# Locating the biaxial strain in the (001) plane at which ZrVSe4 (Pc) attains a required density

This section describes a search for the biaxial strain in the (001) plane at which the calculated density of ZrVSe4 (Pc) equals 6.140 g/cm³ within 0.010 g/cm³. All runs used PBEsol as implemented in the unnamed plane-wave code. Runs are available at -3.6, -2.4, -1.2 and 0 % and at no other settings.

The initial setting of 0 % results in 5.978 g/cm³. Given that stretching a crystal usually lowers its density, and that the value found so far is too low, the search continues at −2.4 %. The result there is 6.139 g/cm³. This lies within the tolerance, and the search ends here.